# A worked example: the volume per atom of Al6AsP5 (P3m1) as a function of the pressure

Using PBEsol in GPAW 26.7.0, we will search for the pressure at which the volume per atom of Al6AsP5 (P3m1) comes to 20.47 Å³, allowing a deviation of 0.03 Å³. You cannot pick any value you like here. Runs are possible at 0, 1, 2 and 3 GPa, and at no other settings.

Starting at 0 GPa, the result is 20.91 Å³. So far the value is too high. Since pressure lowers the volume per atom, the next setting should lie on the side this points to, so we try 1 GPa. It gives 20.67 Å³. From the last two runs, a linear estimate puts the target at roughly 1.8 GPa. We take 2 GPa, the nearest available setting, and obtain 20.45 Å³. We are now within the tolerance, which ends the search after three runs.